Among 16 crystals of space group Pmm2, we look for a density of 4.14 g/cm³ within 0.30 g/cm³. Candidates are run one after another, with LDA in GPAW.

Each candidate's mean atomic mass is given here:

| candidate | mean atomic mass (u) |
|---|---|
| Ni3Cu3Sn2 | 75.52 |
| GaBiSbP | 107.86 |
| GeSiC2 | 31.18 |
| AlInSbAs | 84.62 |
| CdSnTeSe | 109.42 |
| Si3GeC4 | 25.62 |
| YScIn2N4 | 52.44 |
| In4SbAs2P | 95.23 |
| YScAlInN4 | 41.46 |
| GaB3P2N2 | 24.01 |
| TiTaCo5Ru | 78.07 |
| Si4Ge3Sn | 56.12 |
| Al3InAsP3 | 45.45 |
| SnPbTeS | 121.39 |
| Cu3Ag3Pb2 | 116.08 |
| GaInSbP | 84.32 |

For crystals of space group Pmm2, those with a higher mean atomic mass mostly have a higher density. We use this to choose the next candidate.

For Cu3Ag3Pb2, the first candidate, the density is 11.47 g/cm³. Too high. Next is GaB3P2N2, whose mean atomic mass is lower, at 24.01 u. The result is 3.00 g/cm³. A line through the last two points suggests a mean atomic mass of roughly 36.40 u. Among those left, YScAlInN4 is closest at 41.46 u and gives 6.00 g/cm³. A straight line through the last two results puts the target at a mean atomic mass of about 30.64 u. Of the remaining crystals, GeSiC2 comes nearest (31.18 u). It gives 4.55 g/cm³. The linear estimate is a mean atomic mass of about 28.27 u. The closest remaining candidate is Si3GeC4, at 25.62 u, which gives 3.93 g/cm³. This is the crystal we wanted. We stop here.